Setting the mean nearest-neighbour distance of TiReGe (P-62m) by varying the strain along [11-20] under uniaxial stress

We determine the strain along [11-20] under uniaxial stress at which TiReGe (P-62m) has a mean nearest-neighbour distance of 2.545 Å. The tolerance is 0.001 Å. Calculations use r2SCAN as implemented in VASP. Calculations are available only at -1, 0, +1 and +2 %.

We start at 0 %. This gives 2.551 Å.

The current result is too high. It is known that stretching a crystal usually moves its atoms apart. This points to -1 %, which yields 2.545 Å. The target, 2.545 Å, is thus met within the tolerance. In total the search took two runs.